In this exercise, the share of Ge replaced by Si is varied until the volume per atom of Ge5Sn3 (Cm) lies within 0.100 Å³ of 26.756 Å³. The volume per atom is calculated with PBE in VASP. For this exercise, the available settings are limited to 0, 40, 60, 80 and 100 %.

The first run, at 100 %, gives 25.691 Å³.

Since the starting setting was an extreme one and its result came out too low, the search can only move in one direction. Trying 80 % gives 26.256 Å³.

Next, a linear estimate from the last two runs gives about 62 %, so the run is made at 60 %. It gives 26.817 Å³.

With this, the result is within the tolerance and we stop after three runs.